The question in this section is which of 14 crystals of four elements has a minimum direct gap of 2.497 eV, to within 0.090 eV. The minimum direct gap was calculated one candidate at a time with LDA in CP2K. All structures had first been relaxed with PBEsol, and these relaxed structures were then used for the calculations.

The mean atomic mass was already available for all the candidates and is listed below.

| candidate | structure | mean atomic mass (u) |
|---|---|---|
| Al3Ga2As3P2 | R3m | 51 |
| MgGe2PbN4 | Cm | 54 |
| AlGa4BN6 | P3m1 | 33 |
| ZrTiGe2O6 | I4mm | 38 |
| Si3GeSn2N8 | Pm | 36 |
| Mg2Zn3Cd3O8 | P3m1 | 44 |
| KYSn2O6 | I-42m | 46 |
| Ca3BiPO8 | R3m | 38 |
| AlGa5As3P3 | Cm | 58 |
| V4Co4SiGe3 | P-43m | 57 |
| GeSn4Te4Se | R3m | 114 |
| ScAlIn2As4 | P3m1 | 75 |
| CaCdC2O6 | R-3 | 27 |
| MgZn3HgS5 | R3m | 58 |

Earlier results for crystals of four elements show that those with a higher mean atomic mass mostly have a smaller minimum direct gap, and this was used to guide the choice of candidates.

First, GeSn4Te4Se was calculated, and the result is 0.202 eV. The value is below the target, so the next candidate has a lower mean atomic mass. This is ScAlIn2As4 (75 u), which gives 0.458 eV. Since the result is too low, I moved to Si3GeSn2N8, whose mean atomic mass is lower at 36 u, and this gives 2.186 eV. The last two results give a linear estimate of about 29 u for the mean atomic mass. Among those left, CaCdC2O6 comes nearest at 27 u, and its result is 4.244 eV. Based on a straight line through the last two results, the mean atomic mass needed is about 35 u. The closest remaining candidate is AlGa4BN6 (33 u), giving 2.512 eV. Since this is within the tolerance, the search ended here with the crystal that was being looked for, having needed five runs.